### Finding the pressure at which LaLuAl2O6 (I-42m) reaches a target volume per atom

Using PBE in VASP, we search for the pressure at which the volume per atom of LaLuAl2O6 (I-42m) equals 10.293 Å³ within 0.030 Å³. The available runs cover 0, 3, 6 and 12 GPa, and no other settings.

At 0 GPa, the first calculation gives 10.593 Å³. So far the value is too high. Since pressure lowers the volume per atom, the next run uses 6 GPa, which gives 10.286 Å³. We are within the tolerance now, so the search stops here after two runs.